### Searching among crystals that contain gallium for a wanted maximum zone-centre phonon frequency without LO shift

Among 13 crystals that contain gallium, I searched for the one whose maximum zone-centre phonon frequency without LO shift is 428 cm⁻¹, with a tolerance of 20 cm⁻¹. I calculated the maximum zone-centre phonon frequency without LO shift for each candidate in turn using PET-OMat-S in UPET.

The following table shows the bulk modulus of the candidates, as known from earlier calculations.

| candidate | structure | bulk modulus (GPa) |
|---|---|---|
| Ga4SbAsP2 | Amm2 | 59.32 |
| Al3Ga2Sb2As3 | R3m | 53.89 |
| GaIn5Sb6 | Pm | 39.70 |
| ErYGaCd | F-43m | 61.09 |
| Al3Ga2As3N2 | Cm | 85.87 |
| AlGa4P5 | R3m | 76.42 |
| AlGa5As6 | Pm | 60.51 |
| Al2GaCu2 | P3m1 | 92.96 |
| Ga3InSbN3 | Pmm2 | 99.43 |
| AlGa6Sb4As3 | R3m | 49.58 |
| Al2GaSbN2 | P2_1 | 112.73 |
| GaFe2P | P2_1 | 153.17 |
| Al2GaAsN2 | I-4m2 | 119.00 |

My choice was guided by a trend in earlier results for crystals that contain gallium: those with a higher bulk modulus mostly also have a higher maximum zone-centre phonon frequency without LO shift.

I started with Al3Ga2Sb2As3, which gave 358 cm⁻¹.

Since the result was below the target, I moved to a higher bulk modulus and tried ErYGaCd (61.09 GPa), which gave 140 cm⁻¹.

Against my expectation, ErYGaCd moved the result away from the target. So other things besides the bulk modulus must play a role, and I carried on. Because the result was too low, I looked for a higher bulk modulus and chose Al2GaAsN2 at 119.00 GPa. I got 577 cm⁻¹.

I drew a straight line through my last two results, which reaches the target at a bulk modulus of roughly 99.25 GPa. I therefore chose Ga3InSbN3, whose bulk modulus is 99.43 GPa, and got 585 cm⁻¹.

The result of Ga3InSbN3 went against the trend I had assumed, which means the bulk modulus does not explain everything. I continued with the remaining candidates. Since the result was above the target, I moved to a lower bulk modulus and tried AlGa4P5 (76.42 GPa), which gave 442 cm⁻¹.

I took this crystal as the answer, having made five runs.